The question here is at which pressure the density of ZnSnO2 (P4mm) reaches 6.30 g/cm³, within 0.02 g/cm³. We answer it with PBE+D3 calculations in SIESTA. The available settings are limited to 0, 1, 2 and 4 GPa.

Starting at 0 GPa, the result is 5.80 g/cm³. Our current value is too low, and pressure raises the density. The search therefore moves to 2 GPa, which gives 6.04 g/cm³.

A linear estimate from the last two runs points to about 4.2 GPa. The nearest setting we can use is 4 GPa, and it gives 6.29 g/cm³. That meets the target: at 4 GPa the value is 6.29 g/cm³, close enough to 6.30 g/cm³, after three runs in total.